Among 15 crystals that contain tellurium, the crystal with a mean nearest-neighbour distance of 2.656 Å, within 0.020 Å, was searched for by calculating candidates individually with PBEsol in VASP 6.6.1. For each candidate the mean atomic mass is already available, and the values are listed below.

```
candidate            mean atomic mass (u)
Sc2In2Te3Se3 (Imm2)                 93.93
RbInTe2 (I4/mcm)                   113.87
Al2CuAgTe4 (P1)                     91.97
Cd2TeSe (I-42d)                    107.85
Ge4SnTeS4 (R3m)                     66.51
AlGaAg2Te4 (I-4)                   102.86
LiInTe2 (I-42d)                     94.24
FeNi2Te4 (spinel)                   97.66
EuPbTeSe (R3m)                     141.43
HgSn2Pb2Te5 (P4mm)                 149.04
Mg5Zn3Cd2Te10 (Pm)                  90.92
SnTe2 (Pa-3)                       124.64
Sn4TeSeS2 (P2/m)                    93.19
La4Te3O3 (P2/m)                     98.64
LiSbTeO (R3m)                       68.07
```

Earlier data for crystals that contain tellurium suggest that the mean atomic mass and the mean nearest-neighbour distance vary together: where the mean atomic mass is higher, the mean nearest-neighbour distance is mostly larger as well. The choice of candidates followed this pattern.

The first candidate, EuPbTeSe, gave a mean nearest-neighbour distance of 3.076 Å.

The result lies above the target. The next candidate, Sn4TeSeS2, has a lower mean atomic mass (93.19 u) and gave 2.911 Å.

With the result above the target, the search moved to Ge4SnTeS4, whose mean atomic mass is lower at 66.51 u, and obtained 2.660 Å.

As the value lies within the tolerance, this is the crystal sought, found after three runs.